**The strain along [100] under uniaxial stress required for a prescribed density in W5Si7Ge3 (Fmm2)**

I ask at which strain along [100] under uniaxial stress the density of W5Si7Ge3 (Fmm2) reaches 10.54 g/cm³, within 0.02 g/cm³, and answer this with PBE calculations in VASP. I could only run calculations at -2, -1, 0, +1 and +2 %, so the answer is restricted to these settings.

The initial run at 0 % gives a value of 10.40 g/cm³. At this point my result was too low. It is known that stretching a crystal usually lowers its density, so the next setting I chose was -2 %, and it yielded 10.55 g/cm³. This is close enough to 10.54 g/cm³ to meet the tolerance, and I stopped there.